We search 9 crystals of space group Cm for an effective electron mass of 0.06 mₑ, within 0.01 mₑ. Each candidate needs its own calculation. These use PW91 in GPAW. These calculations start from structures relaxed with PBE. For each candidate, the band gap is already known from previous calculations. The table collects them.

```
candidate      band gap (eV)
Na2LiC3N3O3             4.59
ZnBe2Cd4HgSe8           0.65
Zn6TeSO4                0.92
AlGa2InO6               1.67
Cd2TeS                  0.41
ScAl2GaN4               2.96
Zn2CdHgTe4              0.32
Al3Ga2InN6              1.97
ZnCd3Se4                0.58
```

Earlier results for crystals of space group Cm show a trend. Those with a larger band gap mostly have a larger effective electron mass. We use this to choose the next candidate.

1. The first candidate is ScAl2GaN4. Its effective electron mass comes out as 0.28 mₑ.
2. The last result is too high. We therefore try AlGa2InO6, whose band gap of 1.67 eV is smaller. This gives 0.23 mₑ.
3. This is too high. So we pick a crystal with a smaller band gap: Cd2TeS, with 0.41 eV. It gives 0.07 mₑ.

The tolerance is met. We have found the crystal we were looking for.